Which of 12 crystals that contain nitrogen has a minimum direct gap of 4.513 eV, within 0.200 eV? I calculate the minimum direct gap with PBE in GPAW, one candidate at a time. I took crystal structures that had already been relaxed with LDA. The following table gives the known mean atomic mass of every candidate.

| candidate | mean atomic mass (u) |
|---|---|
| YSc3InN5 (Cm) | 40.9 |
| YScGaN3 (P3m1) | 40.9 |
| KNO3 (Pnma) | 20.2 |
| AlB5N6 (Cm) | 13.8 |
| GaInN2 (P3m1) | 53.1 |
| Si3N4 (I-43d) | 20.0 |
| Si3N4 (Fd-3m) | 20.0 |
| Si3N4 (P6_3/m) | 20.0 |
| Zr3Si3N8 (R3) | 33.6 |
| Sn3N4 (P6_3/m) | 58.9 |
| HfGe5N8 (I-4) | 46.7 |
| BN (wurtzite) | 12.4 |

I choose the candidates using a trend from earlier results: among crystals that contain nitrogen, the minimum direct gap is mostly smaller where the mean atomic mass is higher.

The first candidate is HfGe5N8, and its minimum direct gap comes out as 1.704 eV.

Too low. The next candidate should have a lower mean atomic mass, so I pick Zr3Si3N8 (33.6 u), which gives 2.525 eV.

Since the value is too low, I move to Si3N4 (I-43d), whose mean atomic mass is lower at 20.0 u. The result is 4.339 eV.

That fits 4.513 eV within the tolerance, and the search ends after three runs.